Band gap as a selection criterion for crystals that contain lead

Candidates are drawn from 11 crystals that contain lead, and for each in turn the band gap is calculated with HSE06 in VASP 6.6.1. The aim is a value of 1.15 eV, within 0.20 eV. Before these calculations, the structures were relaxed with PBE.

The candidates and their known mean atomic masses are listed here.

```
candidate  structure  mean atomic mass (u)
SrHf2PbO6       Pmm2                  74.8
Mg3PbS4          R3m                  51.0
BaCa2PbO      P4/mmm                  88.1
Pb5Te4S       I4/mmm                 157.8
ZnPbTe2         P3m1                 131.9
Si2PbC3         Imm2                  49.9
Pb5TeS4         C2/m                 129.2
Pb5Se4S         Immm                 138.4
Pb3Bi2         P-3m1                 207.9
Ba2ZrPbO6      Fm-3m                  66.9
SrTi2PbO6       Amm2                  48.7
```

Earlier results for crystals that contain lead show that those with a higher mean atomic mass mostly have a smaller band gap. This guides the choice of candidate. For SrTi2PbO6, the first candidate, the band gap comes out at 3.84 eV. The value lies above the target, so Pb5Se4S, whose mean atomic mass of 138.4 u is higher, is calculated next, giving 0.90 eV. Drawing a straight line through the two latest results gives a mean atomic mass of roughly 130.8 u. ZnPbTe2, with 131.9 u, is nearest among those remaining and returns 1.04 eV. The result falls within the tolerance of the target, so this is the crystal being sought.